The task was to find the share of Sb replaced by As that brought the lattice parameter c of Al4BSb5 (Imm2) to 5.75 Å, within 0.02 Å. Calculations were done with PBEsol in VASP 6.6.1. Runs were possible only at 0, 40, 60, 80 and 100 %.

The search began at 80 %, with a result of 5.65 Å.
The result fell short of the target. To find the direction, a second run followed at 40 %, which gave 5.83 Å.
A linear estimate from the last two runs put the target near 58 %, so we ran at 60 %, the closest setting available. It gave 5.75 Å.
This met the target: at 60 %, the result was 5.75 Å, reached in three runs.